# Determination of the pressure at which Rh (fcc) attains a prescribed lattice parameter a

The following question is considered: at which pressure is a lattice parameter a of 3.754 Å obtained for Rh (fcc), within 0.002 Å? It is answered by calculations with PBEsol in VASP. The settings open to calculation are restricted to 0, 3, 6 and 12 GPa.

The first run, at 0 GPa, gives 3.780 Å. Because the current result is too high and pressure usually shortens the lattice parameters, the search proceeds to 6 GPa. The value found there is 3.755 Å. This value lies within the tolerance of the target, so the search is concluded after two runs.